At which strain along [100] under uniaxial stress does the volume per atom of ZrHf3Se3S5 (Pm) reach 21.925 Å³, within 0.040 Å³? LDA calculations in SIESTA 5.4.2 answer this. Calculations are available only at 0, +1.5, +3 and +4.5 %.

Starting at +1.5 %, the run gives 21.657 Å³.
The last result is too low. As stretching a crystal usually gives it more volume, the next candidate is +3 %, whose run gives 21.857 Å³.
The last step went the right way but not far enough, so +4.5 % is next. It gives 22.048 Å³.
The target of 21.925 Å³ lies between the results for +3 % and +4.5 %, which are neighbouring settings, but neither result is within the tolerance. The closest is +3 %, with 21.857 Å³. A straight line between the two results reaches the target at about +3.5 %.

The table that follows lists each run described above, in order.

| strain (%) | volume per atom (Å³) |
|---|---|
| 1.5 | 21.657 |
| 3 | 21.857 |
| 4.5 | 22.048 |